**Hf2Nb2CrN5 (I4/mmm): finding the biaxial strain in the (001) plane that gives a wanted net spin moment per atom**

The question is which biaxial strain in the (001) plane gives Hf2Nb2CrN5 (I4/mmm) a net spin moment per atom of 0.187 μB, within 0.004 μB. It was answered by calculations with r2SCAN in VASP 6.6.1. Be aware that the structures were not relaxed with the same method. The relaxation was done earlier with PBEsol. Bear in mind that we can only look at -2.4, -1.2, 0, +1.2 and +2.4 %, since those are the settings for which runs can be done here.

Starting from 0 %, the first result is 0.252 μB. The value is above the target. With only one point the direction is not yet known, so we tried +2.4 % next and got 0.186 μB. That meets the target within the tolerance, which ends the search after two runs.